Tuning the band gap of Mg5Zn2O7 (R-3m) through the strain along [11-20] under uniaxial stress

For Mg5Zn2O7 (R-3m), the strain along [11-20] under uniaxial stress is to be found at which the band gap comes to 2.97 eV, with a tolerance of 0.01 eV. The runs are done with PBEsol in Quantum ESPRESSO. Runs may be carried out at 0, +1.5, +3 and +4.5 %, and at no other settings.

A first run at 0 % gives 3.05 eV. Too high a value was returned by the first run, made at an extreme setting. This left settings on a single side, of which +1.5 % was taken next. It gave 2.97 eV. The result lies close enough to the target, and no further runs are needed. In total, two runs were made.